## Finding the pressure that gives In2SeS (R3m) the wanted maximum zone-centre phonon frequency without LO shift

Here we search for the pressure that gives In2SeS (R3m) a maximum zone-centre phonon frequency without LO shift of 272.7 cm⁻¹, within 1.0 cm⁻¹. Each run is a calculation with PBE+D3(BJ) in GPAW. Only the settings 0, 2, 4 and 6 GPa can be used for the runs, so we have to pick from this list.

The first run, at 0 GPa, gives 263.3 cm⁻¹. Here is what we know so far: the first run used the end of the range, and its value is too low. The remaining settings all lie on one side of it. Trying 4 GPa next, we get 282.4 cm⁻¹.

A linear estimate based on the last two runs points to about 2.0 GPa. At 2 GPa, the nearest available setting, the result is 273.0 cm⁻¹. Good, that lies within the tolerance of the target value. The search ends here.